Using the unnamed code with PBEsol, I determine which of 14 point defects in crystals that contain tin has a maximum gap near the Fermi level of 0.332 eV, to within 0.070 eV, by calculating one candidate after another.

Known values of the distance to the site's neighbours, from earlier calculations, for each candidate:

| candidate | crystal structure | defect | mean distance to neighbours (Å) |
|---|---|---|---|
| Si3GeSn2N8 | Pm | In-doped, cell of 28 atoms | 2.0577 |
| AlAgSnTe4 | I-4 | Si-doped, cell of 35 atoms | 2.5433 |
| MgZnGeSnO6 | R3 | In-doped, cell of 40 atoms | 2.1033 |
| MgSnO3 | R-3 | Cu-doped, cell of 40 atoms | 2.1327 |
| MgSnO2 | P2_1/m | Ga-doped, cell of 32 atoms | 1.9993 |
| ZnCuAgSnSe4 | I-4 | Ge-doped, cell of 32 atoms | 2.4372 |
| HfSnO4 | P-42_1m | Ge-doped, cell of 24 atoms | 1.9425 |
| SnO2 | Pbcn | 12.5% F | 2.2536 |
| ZnAg2SnS4 | I-42m | Ge-doped, cell of 32 atoms | 2.2636 |
| Ge2SnC3 | Cc | B-doped, cell of 36 atoms | 2.0841 |
| ThPtSn | half-Heusler | Zr-doped, cell of 24 atoms | 2.7783 |
| CdSnP2 | I-42d | Ga-doped, cell of 32 atoms | 2.3943 |
| Ge2SnN4 | P2_1/m | Sb-doped, cell of 42 atoms | 2.0241 |
| Ag2HgSnSe2S2 | C2 | 25% Au | 2.6586 |

For point defects in crystals that contain tin, earlier results show the distance to the site's neighbours and the maximum gap near the Fermi level mostly moving in opposite directions: a larger distance to the site's neighbours, a smaller maximum gap near the Fermi level. I choose the candidates with this in mind.

1. I start with Ga-doped CdSnP2. Its maximum gap near the Fermi level comes out as 0.238 eV.
2. Since the result falls short of the target, I choose Ge-doped ZnAg2SnS4, with a smaller distance to the site's neighbours of 2.2636 Å. It yields 0.206 eV.
3. The result for Ge-doped ZnAg2SnS4 moved away from the target, against the rule of thumb. The distance to the site's neighbours is clearly not all that counts. I continue the search. With the result below the target, I go to a smaller distance to the site's neighbours and calculate SnO2 with 12.5% F (2.2536 Å). It gives 0.358 eV.

This is the crystal sought. The search is complete.